# Which of the crystals of two elements has the density we want

I looked for a crystal with a density of 4.326 g/cm³, within 0.400 g/cm³, among 13 crystals of two elements, working through them one at a time with rev-vdW-DF2 in VASP. I started from the known mean atomic mass of each candidate, listed in the table below.

| candidate | structure | mean atomic mass (u) |
|---|---|---|
| IrRu | WC type | 146.6 |
| Ru3Mo | Pmmm | 99.8 |
| CdO | wurtzite | 64.2 |
| SiS2 | CdI2 type | 30.7 |
| CuS | zinc blende | 47.8 |
| GeS | wurtzite | 52.3 |
| InCl | Cmcm | 75.1 |
| BeCl2 | Ibam | 26.6 |
| AlSb | R-3m | 74.4 |
| ZrS2 | P6_3mc | 51.8 |
| Ni2Si | P6_3/mmc | 48.5 |
| TiS2 | R-3m | 37.3 |
| AuHg2 | P4/mmm | 199.4 |

Among crystals of two elements, a higher mean atomic mass has mostly gone with a higher density in earlier results, which helped decide which candidate to try.

1. My first choice was SiS2, and its density turned out to be 2.809 g/cm³.
2. Since the result was below the target, I moved to CuS, with a higher mean atomic mass of 47.8 u, and got 4.556 g/cm³.

This is therefore the crystal the search was meant to find, reached after two runs.